**Solving for the biaxial strain in the (100) plane at which Cu2HgSiTe3Se (Cm) reaches a target density**

We seek the biaxial strain in the (100) plane at which Cu2HgSiTe3Se (Cm) has a density of 6.098 g/cm³, within 0.020 g/cm³. The calculations use MACE-MPA-0 in MACE 0.3.16. Only the following settings can be computed: 0, +1, +2 and +3 %.

At 0 %, the first run yields 6.136 g/cm³.

The value so far is too high. We know that stretching a crystal usually lowers its density. The next setting is therefore +1 %. It gives 6.057 g/cm³.

The target 6.098 g/cm³ lies between the results for 0 % and +1 %. No setting exists between these two. Neither result is within the tolerance. The best available is 0 %, giving 6.136 g/cm³. A line through both results meets the target at roughly +0.5 %.